Candidates are drawn from 12 crystals of space group Cm, and for each in turn the band gap is calculated with PBEsol in the unnamed code. The aim is a value of 0.57 eV, within 0.05 eV. The candidates and their known mean atomic masses are listed here.

| candidate | mean atomic mass (u) |
|---|---|
| B6PN5 | 13.8 |
| Ga3InP4 | 56.0 |
| AlGaAsP | 50.7 |
| Hf2WMoO10 | 56.9 |
| Zr2TaCo3 | 90.0 |
| Ga2In2AsP3 | 67.1 |
| Zr3Ti2Pb5O15 | 65.8 |
| TaNbP2 | 84.0 |
| Ti2VWO8 | 38.2 |
| Co2CuPt | 94.1 |
| Hf5Cr2WN8 | 80.8 |
| YSc2Ga2InN6 | 43.1 |

In earlier results for crystals of space group Cm, those with a higher mean atomic mass have mostly shown a smaller band gap. The search makes use of this.

Starting with YSc2Ga2InN6, one obtains 1.33 eV. The value lies above the target, so Zr3Ti2Pb5O15, whose mean atomic mass of 65.8 u is higher, is calculated next, giving 2.68 eV. Zr3Ti2Pb5O15 does not follow the expected tendency: its result moves away from the target, so factors other than the mean atomic mass play a part. With the result above the target, Co2CuPt follows, having a mean atomic mass of 94.1 u, which is higher. Its result is 0.00 eV. A straight line through the last two results puts the target at a mean atomic mass of about 88.1 u. Of the candidates left, Zr2TaCo3 comes nearest (90.0 u), and it gives 0.00 eV. With the result below the target, Ga2In2AsP3 follows, having a mean atomic mass of 67.1 u, which is lower. Its result is 0.59 eV. This crystal meets the target within the tolerance and is the one sought, found after five runs.